Which of 15 crystals that contain sulfur has a band gap of 1.81 eV, to within 0.08 eV? We calculate the band gap with PBE0 in VASP, one candidate at a time. The crystal structures used here had been relaxed beforehand with PBE. Each candidate's mean atomic mass is already available. The table below collects these values.

| candidate | mean atomic mass (u) |
|---|---|
| ZnHgTeS (R3m) | 106.4 |
| ZrTiS4 (P4/nbm) | 44.6 |
| BeCd2Se2S (I-4m2) | 70.6 |
| Cu2BiSbS4 (P2_1/m) | 73.3 |
| InAgSeS (I2_12_12_1) | 83.4 |
| YCuS2 (I-42d) | 54.1 |
| Zn3CdTe2SeS (Cm) | 84.3 |
| Mg2Zn3SeS4 (R3m) | 45.2 |
| HgPbSeS (P3m1) | 129.7 |
| YTaPb2S6 (C2/m) | 87.7 |
| Cd2HgSe2S (I-4m2) | 102.6 |
| K6BiSbS8 (Cm) | 51.4 |
| Cr4AlCuS8 (F-43m) | 39.6 |
| Au4SeS (Amm2) | 149.8 |
| Hg6Se5S (Cm) | 135.9 |

Among crystals that contain sulfur, a higher mean atomic mass has mostly gone together with a smaller band gap in earlier results, and this guides our choice. Our first candidate, Hg6Se5S, has a band gap of 0.42 eV. The value lies below the target. Moving to a lower mean atomic mass, we calculate Cu2BiSbS4, whose mean atomic mass is 73.3 u, and get 2.06 eV. By a straight-line estimate, we want a mean atomic mass of about 82.8 u. The remaining candidate closest to this is InAgSeS, at 83.4 u, and it gives 1.80 eV. The search is finished, since this crystal comes close enough to 1.81 eV. It took three runs.